At what thickness of a film with (11-20) faces is the ionisation energy of GaAlAs2 (P3m1) 5.03 eV, to within 0.02 eV? We find out with PBE+D3(BJ) calculations in SIESTA. These calculations use structures relaxed earlier with PBEsol. Runs are possible only at 4, 8, 12 and 16 Å.

At 4 Å, the first result is 5.51 eV. The first run sits at an end of the available range, and its value is too high. This leaves settings on one side only. The next run uses 12 Å and gives 5.13 eV. The result moves closer but still misses the target. A run further on, at 16 Å, gives 5.03 eV. This meets the target of 5.03 eV within the tolerance, and the search stops.